Search among crystals that contain copper for a given maximum zone-centre phonon frequency without LO shift

Among 11 crystals that contain copper, we search for one with a maximum zone-centre phonon frequency without LO shift of 175.1 cm⁻¹, within 3.0 cm⁻¹. Candidates are calculated one at a time with HISS in the unnamed code.

Each candidate's mean atomic mass is already available, as listed below.

```
candidate	structure	mean atomic mass (u)
Cu2Rh	CdI2 type	76.7
CaCuAs	P6_3/mmc	59.5
MnAlCu2	Heusler	52.3
LaCuO2	P6_3/mmc	58.6
Cu2Ru	CdI2 type	76.1
In2Cu	I4/mcm	97.7
Y3Zn2Cu	P4/mmm	76.8
CuPd	CsCl type	85.0
Sr2NiCuAs2	P-6m2	74.6
NiCuPd4Sn2	Pmmm	98.2
Cu3Sn	Pmmn	77.3
```

Earlier results for crystals that contain copper show that those with a higher mean atomic mass mostly have a lower maximum zone-centre phonon frequency without LO shift, which guides the choice.

The maximum zone-centre phonon frequency without LO shift of Cu2Rh, the first candidate, comes out as 236.9 cm⁻¹. Since the value exceeds the target, Cu3Sn follows, with a higher mean atomic mass (77.3 u) and a result of 210.5 cm⁻¹. The value is above the target. A candidate with a higher mean atomic mass, CuPd at 85.0 u, gives 210.2 cm⁻¹. The result is too high. Next is In2Cu, whose mean atomic mass is higher (97.7 u), giving 173.9 cm⁻¹. In2Cu gives 173.9 cm⁻¹ and so meets the target, after four runs.